Selecting from crystals that contain sodium by target minimum direct gap

One candidate at a time, the minimum direct gap of 13 crystals that contain sodium is calculated with WC in FLEUR until one comes to 3.613 eV within 0.100 eV. Structures come from an earlier relaxation with PBE.

The mean atomic mass of each candidate is already known and is listed below.

| candidate | structure | mean atomic mass (u) |
|---|---|---|
| CsNaPb2F6 | R3 | 68.4 |
| NaScF4 | R-3m | 24.0 |
| NaBiBr2F2 | P4mm | 71.6 |
| NaLi4Tl3S4 | P-43m | 66.0 |
| Na2HgO2 | I4/mmm | 55.7 |
| NaLiIr2O4 | P2/m | 59.8 |
| NaScO2 | I4_1/amd | 25.0 |
| NaBiS2 | Fdd2 | 74.0 |
| Na6CdCl8 | Fm-3m | 35.6 |
| NaBiTeSe | R3m | 109.6 |
| NaSbF4 | R-3m | 36.8 |
| NaBiF4 | R-3m | 51.3 |
| KNaTaNbO6 | Pmmm | 43.2 |

In crystals that contain sodium, as earlier results show, a smaller minimum direct gap mostly accompanies a higher mean atomic mass. The search uses this as a guide.

1. The first candidate is NaBiTeSe, with a minimum direct gap of 1.226 eV.
2. Too low, so the search moves to a lower mean atomic mass and takes NaBiS2, with 74.0 u. The result is 1.277 eV.
3. Below target. Next is NaSbF4, whose mean atomic mass is lower, at 36.8 u. It returns 3.655 eV.

The result is close enough to the target, and the search among crystals stops here.